We sought, among 9 crystals that contain indium, a crystal with a band gap of 0.842 eV, within 0.050 eV. The band gap was calculated for one candidate at a time with PBEsol in SIESTA 5.4.2. The crystal structures had previously been relaxed with r2SCAN. The following table gives the known mean atomic mass for every candidate.

```
candidate      structure  mean atomic mass (u)
ScIn3N4               Pm                    56
Sc2InN3            P-3m1                    41
InFe              P6/mmm                    85
AlGaIn2O6          P-6m2                    42
YSc2InN4            Cmmm                    44
GaIn3O6               R3                    51
In5CuO8            F-43m                    55
Sc2In2BN5            R3m                    40
Ga3In2SbAs3N3       P31m                    69
```

Earlier results for crystals that contain indium show that those with a higher mean atomic mass mostly have a smaller band gap, and this trend was used to guide the choice of candidates. We began with YSc2InN4, obtaining a band gap of 0.688 eV. Since the result is too low, a candidate with a lower mean atomic mass was selected, namely Sc2InN3 (41 u), which gives 0.730 eV. This is too low, so a crystal with a lower mean atomic mass was chosen next: Sc2In2BN5, with a mean atomic mass of 40 u. It gives 0.820 eV. Its value matches the target of 0.842 eV within the tolerance, so this is the crystal being looked for.